Picking out one of the crystals that contain nitrogen by its density

Goal: find, among 13 crystals that contain nitrogen, a crystal with a density of 5.319 g/cm³, within 0.200 g/cm³. We run revPBE in SIESTA on one candidate at a time.

What we do know up front is the mean atomic mass of every candidate:

| candidate | mean atomic mass (u) |
|---|---|
| ZrHfN2 (P3m1) | 74.4 |
| Nb5C2N3 (C2/m) | 53.1 |
| NbVN2 (P-6m2) | 43.0 |
| TiN (rock salt) | 30.9 |
| ScAlGa2N4 (P-42m) | 33.4 |
| ZrHfNbN3 (P2_1/m) | 67.4 |
| W4MoN5 (Cm) | 90.1 |
| NbN (zinc blende) | 53.5 |
| BN (wurtzite) | 12.4 |
| AlIn4P2N3 (R3m) | 59.0 |
| MgSnN2 (P3m1) | 42.8 |
| YGaN2 (P3m1) | 46.7 |
| Zr2HfN4 (Imma) | 59.6 |

Here's a helpful pattern: among crystals that contain nitrogen, the mean atomic mass and the density tend to rise together. A higher mean atomic mass mostly means a higher density.

The first candidate is Nb5C2N3, which gives 7.882 g/cm³.

Too high. Next is TiN, whose mean atomic mass is lower at 30.9 u, and it gives 5.261 g/cm³.

That's within the tolerance of the target, so we have found our crystal.